# Search over pressure for a chosen density of ThCr2Ge2 (I4/mmm)

This search looks for the pressure at which the density of ThCr2Ge2 (I4/mmm) hits 9.21 g/cm³ to within 0.04 g/cm³, using MACE-MPA-0 as implemented in MACE. Runs are possible only at 0, 2.5, 5 and 7.5 GPa.

Starting point: 0 GPa, which gives 8.71 g/cm³. The value so far is too low. Since pressure raises the density, the next setting to try is 5 GPa, which gives 9.10 g/cm³. From the last two runs, a straight line predicts the target at roughly 6.4 GPa. The nearest setting on offer is 7.5 GPa. It yields 9.29 g/cm³. Between the neighbouring settings 5 GPa and 7.5 GPa the result passes through 9.21 g/cm³, but neither run lands within the tolerance. The nearest is 7.5 GPa with 9.29 g/cm³. A straight line between the two results puts the crossing at about 6.4 GPa. No setting is found.